**Target formation energy: candidates from crystals that contain beryllium**

Runs with r2SCAN in VASP 6.6.1 are made on 12 crystals that contain beryllium, one candidate at a time, to find one with a formation energy of -1.21 eV/atom to within 0.05 eV/atom.

The mean atomic mass is available for all the candidates, as follows.

```
candidate,structure,mean atomic mass (u)
BeSiN2,Pna2_1,16
ZnBeGeSnP4,Aem2,49
MgBeCd2S4,P3m1,48
Be2SiGeP4,I-4,30
Be2PbP2,P-3m1,57
MnBe3Se4,P-43m,50
K4BeAsP,R3m,39
Be3InAs2P,P-6m2,46
BeS,zinc blende,21
Be2CdGe2,P4/nmm,55
MgZn2BeTe4,P3m1,84
NaBeSb,P6_3/mmc,51
```

Earlier results for crystals that contain beryllium show that those with a higher mean atomic mass mostly have a higher formation energy, which guides the choice here.

The calculation for MgZn2BeTe4, the first candidate, gives -0.61 eV/atom. Above target, hence a candidate with a lower mean atomic mass: Be2PbP2, with 57 u, giving -0.17 eV/atom. The result for Be2PbP2 moved away from the target, against the rule of thumb, so mean atomic mass is not all that counts. The search goes on. As the result is above the target, the next candidate should have a lower mean atomic mass. BeS, at 21 u, comes out at -1.23 eV/atom. This crystal meets the target of -1.21 eV/atom, so no further candidates need checking.